The task is to find, among 10 crystals that contain nitrogen, one with a longitudinal speed of sound within 0.100 km/s of 6.139 km/s. Each candidate requires a separate PET-OMat-S calculation in UPET. Values of mean atomic mass, already known for all candidates, are as follows.

| candidate | mean atomic mass (u) |
|---|---|
| HfRu2N3 (P-3m1) | 70 |
| Sc4GaN5 (I4/m) | 32 |
| ZrTi3CrN5 (Cm) | 36 |
| YSc2InN4 (Cm) | 44 |
| HfTi4N5 (Immm) | 44 |
| AlGa4InN6 (Cm) | 42 |
| YSc6N7 (R-3m) | 33 |
| HfN (rock salt) | 96 |
| B6AsP2N3 (P31m) | 20 |
| Mg3BN3 (P4/mmm) | 18 |

The choice is guided by earlier results for crystals that contain nitrogen, in which a higher mean atomic mass was mostly accompanied by a lower longitudinal speed of sound. Run 1: Mg3BN3, 8.173 km/s. Too high. Next: HfTi4N5, with a higher mean atomic mass (44 u). Result: 8.000 km/s. The result exceeds the target. The next candidate has a higher mean atomic mass: HfRu2N3 (70 u), giving 6.555 km/s. The value is above the target, which calls for a higher mean atomic mass. HfN, at 96 u, gives 5.628 km/s. The closest result, 6.555 km/s, belongs to HfRu2N3. According to the results and the rule that guided the search, the wanted crystal should have a mean atomic mass of at least 70 u and at most 96 u. Since no untried candidate lies in this range, the search ends here, after four runs.